This search looks for the biaxial strain in the (001) plane that gives CaMgSi2O6 (C2/c) a band gap of 5.05 eV, to within 0.02 eV. Each run is an LDA calculation in VASP. The possible settings are -2, -1, 0, +1 and +2 %. Values between them were not calculated.

A first calculation at 0 % yields 5.25 eV. This is too high. One run does not show which way to go. A second run is made at +1 %. It gives 5.15 eV. A straight line through the last two runs reaches the target at about +2.0 %. The nearest available setting is +2 %. It gives 5.04 eV. This is within the tolerance, and the search ended.